# A search for a target mean nearest-neighbour distance of In2CoCu (P-6m2) by adjusting the pressure

At which pressure does the mean nearest-neighbour distance of In2CoCu (P-6m2) come to 2.597 Å, within 0.003 Å? This is answered with calculations using PBEsol in the unnamed plane-wave code. The choice is limited to 0, 3, 6, 9 and 12 GPa, because runs were possible only at these settings.

Starting at 0 GPa gives a value of 2.666 Å. Up to this point the value was too high. It is known that pressure usually brings the atoms closer together, so the search moved to 3 GPa and obtained 2.645 Å.

From a straight line through the last two runs, the target should be reached near 9.9 GPa. The run at 9 GPa, the nearest available setting, gives 2.611 Å. A linear estimate from the last two runs puts the target at about 11.5 GPa, so the next run is at 12 GPa, the nearest setting available. It gives 2.598 Å. The run at 12 GPa gives 2.598 Å, which meets the target of 2.597 Å. In total, four runs were needed.